**Screening crystals of space group R-3m that contain selenium for a chosen elastic constant C33**

Goal: find, among 8 crystals of space group R-3m that contain selenium, one with an elastic constant C33 of 92.6 GPa (±0.9 GPa). Each candidate is calculated in turn with PET-OMAD-S in UPET 0.3.1.

Each candidate's mean nearest-neighbour distance, from earlier calculations:

\begin{tabular}{lr}
\hline
candidate & mean nearest-neighbour distance (Å) \\
\hline
KYSe2 & 2.96 \\
Zn2TeSe & 2.70 \\
CaPb3Se2S2 & 2.95 \\
SrPb3Se2S2 & 3.00 \\
BaPb3Se2S2 & 3.04 \\
In4Se3 & 2.87 \\
CsLaSe2 & 3.17 \\
Mg7Te6Se & 2.91 \\
\hline
\end{tabular}

Going by past results for crystals of space group R-3m that contain selenium, those with a larger mean nearest-neighbour distance mostly show a lower elastic constant C33, and the candidate is chosen accordingly.

1. BaPb3Se2S2 goes first and gives an elastic constant C33 of 64.0 GPa.
2. Too low. A smaller mean nearest-neighbour distance should help, so the next candidate is Zn2TeSe, with a mean nearest-neighbour distance of 2.70 Å. It gives 92.8 GPa.

That is the one, so no further candidates need to be checked.